Using PBEsol in VASP, we determine the share of P replaced by Sb at which AlP (zinc blende) attains a volume per atom of 22.173 Å³, to within 0.400 Å³. We compute this quantity only at 0, 25, 50, 75 and 100 %.

At 0 %, the calculation yields 20.470 Å³. The search starts at one end of the range, where the value turns out too low. The remaining settings all lie on one side, and the run with 50 % returns 24.556 Å³. A straight line through the last two runs reaches the target at about 21 %. The nearest available setting, 25 %, gives 22.446 Å³. This result lies within the tolerance, and the search ends.